The aim is to find which of 11 crystals of space group C222 has a minimum direct gap of 2.83 eV, to within 0.09 eV. The minimum direct gap is calculated with PBE in VASP 6.6.1, one candidate at a time. Values of the mean nearest-neighbour distance for all candidates, obtained in earlier calculations, are collected in the table below.

\begin{tabular}{lr}
\hline
candidate & mean nearest-neighbour distance (Å) \\
\hline
Zr2HfTiO8 & 2.02 \\
Sc4GeSnTe8 & 2.91 \\
ZrGe3O8 & 1.93 \\
ZrHf2TiO8 & 2.02 \\
Hf3TiO8 & 2.02 \\
ZnBeCd3Te4Se & 2.61 \\
ZrC2O6 & 1.45 \\
HfSiGe2O8 & 1.88 \\
Ga6P5N & 2.24 \\
TiC2O6 & 1.43 \\
Mg6Te4SeS & 2.67 \\
\hline
\end{tabular}

For crystals of space group C222, previous results indicate that the mean nearest-neighbour distance and the minimum direct gap tend to move in opposite directions, a larger mean nearest-neighbour distance mostly accompanying a smaller minimum direct gap. The next candidate is chosen with this in mind. For Ga6P5N, the first candidate, the minimum direct gap comes out at 0.75 eV. That falls short, so the next candidate is ZrC2O6, with a smaller mean nearest-neighbour distance of 1.45 Å. The calculation gives 2.96 eV. Since the result exceeds the target, HfSiGe2O8 is chosen next for its larger mean nearest-neighbour distance of 1.88 Å. Its value is 2.88 eV. Being within the tolerance, this crystal satisfies the search, and no further candidates are examined.